# The density of crystals of two elements: a targeted search

The question addressed here is which of 13 crystals of two elements reaches a density of 3.2 g/cm³, allowing a deviation of 0.2 g/cm³. Candidates were calculated singly with r2SCAN+D3(BJ) in VASP. For every candidate, the mean atomic mass is known beforehand and given below.

```json
[
  {"candidate": "Ga2Se3", "structure": "P-3m1", "mean atomic mass (u)": 75.27},
  {"candidate": "TiS3", "structure": "P2_1/m", "mean atomic mass (u)": 36.01},
  {"candidate": "CuI", "structure": "P4/nmm", "mean atomic mass (u)": 95.22},
  {"candidate": "LuS", "structure": "NiAs type", "mean atomic mass (u)": 103.52},
  {"candidate": "LiC12", "structure": "P6/mmm", "mean atomic mass (u)": 11.62},
  {"candidate": "ZrI4", "structure": "P2/c", "mean atomic mass (u)": 119.76},
  {"candidate": "AlSb", "structure": "Pa-3", "mean atomic mass (u)": 74.37},
  {"candidate": "CdO", "structure": "rock salt", "mean atomic mass (u)": 64.20},
  {"candidate": "HfTe2", "structure": "Pa-3", "mean atomic mass (u)": 144.56},
  {"candidate": "NbTe2", "structure": "Pa-3", "mean atomic mass (u)": 116.04},
  {"candidate": "Bi2Te3", "structure": "R-3m", "mean atomic mass (u)": 160.15},
  {"candidate": "SiBr4", "structure": "P-43m", "mean atomic mass (u)": 69.54},
  {"candidate": "MoO2", "structure": "rutile", "mean atomic mass (u)": 42.65}
]
```

For crystals of two elements, earlier results indicate that the density is mostly higher where the mean atomic mass is higher. The choice of candidates follows this tendency.

The search begins with Bi2Te3, which gives 7.6 g/cm³. The value lies above the target. SiBr4, whose mean atomic mass is lower at 69.54 u, is therefore calculated next and gives 3.3 g/cm³. The result falls within the tolerance, so this crystal is the one that was looked for, and the search ends after two runs.